### Search for the biaxial strain in the (010) plane that gives Ta2NbSbO10 (Pm) the wanted density

The aim is to find the biaxial strain in the (010) plane at which Ta2NbSbO10 (Pm) has a density of 4.95 g/cm³ (within 0.02 g/cm³), using PBEsol calculations carried out with VASP. Only the settings 0, +1.5, +3 and +4.5 % were accessible in the calculations.

The first run, at 0 %, gives 5.29 g/cm³.

So far the result is too high, and stretching a crystal usually lowers its density. The search therefore moves to +3 %, where the value is 4.95 g/cm³. That is close enough to 4.95 g/cm³, and the search concludes after two runs.